The aim is to find the pressure that brings the lattice parameter a of CaSnO3 (R-3) to 5.4415 Å, within 0.0050 Å. Each run is a rigid-ion Morse calculation in LAMMPS 22 Jul 2025. For reference, the available settings are 0, 3, 6, 9 and 12 GPa, and no others.

A first run is made at 0 GPa. The result is 5.4736 Å. It is known that pressure usually shortens the lattice parameters. With the current value too high, the next setting to try is 3 GPa, which yields 5.4441 Å. With 5.4441 Å at 3 GPa, the target is met.